To find which of 10 crystals of space group Amm2 has an estimated Vickers hardness within 0.10 GPa of 9.06 GPa, I calculated the candidates in turn with PBEsol, using GPAW 26.7.0.

Earlier calculations give the bulk modulus for each candidate, as follows:

```
candidate    bulk modulus (GPa)
Al2In2As3P                 67.4
Al3BSb2As2                 66.7
Si7Sn                      83.4
Al4SbAs3                   66.4
Al3InSb2As2                57.3
Al2In2SbP3                 67.3
Si7Ge                      90.8
Al4AsP3                    83.0
Si5Ge3                     77.2
Al4As3P                    75.8
```

Among crystals of space group Amm2, a higher bulk modulus has mostly gone with a higher estimated Vickers hardness in earlier results. I let that steer which candidate to try.

I started with Al4AsP3, whose estimated Vickers hardness came out at 6.63 GPa. That was too low. I tried Si7Ge next, with a bulk modulus of 90.8 GPa, which is higher, and found 9.05 GPa. That makes this the crystal I was after, matching 9.06 GPa closely enough.